At what biaxial strain in the (0001) plane would the mean nearest-neighbour distance of Si3N4 (P31c) reach 1.713 Å, within 0.001 Å? Calculations with SevenNet-0 in SevenNet were used to find out. Only a fixed set of settings was available for the simulations: -3.6, -2.4, -1.2 and 0 %.

The initial run was made at -2.4 % and gave 1.722 Å. The value so far was too high. Since stretching a crystal usually moves its atoms apart, the next run used -3.6 %, which gave 1.713 Å. With that, the target of 1.713 Å was met, and the search stopped.